Target: a volume per atom of 13.611 Å³ for YInN2 (P4/nmm), within 0.020 Å³. Setting: biaxial strain in the (001) plane. Method: PBEsol in VASP. Calculations are available only at -0.75, 0, +0.75 and +1.5 %.

Run one uses 0 % and gives 13.482 Å³. The current result is too low. It is known that stretching a crystal usually gives it more volume. The search therefore moves to +0.75 %, which gives 13.610 Å³. The tolerance is met, and the search ends here.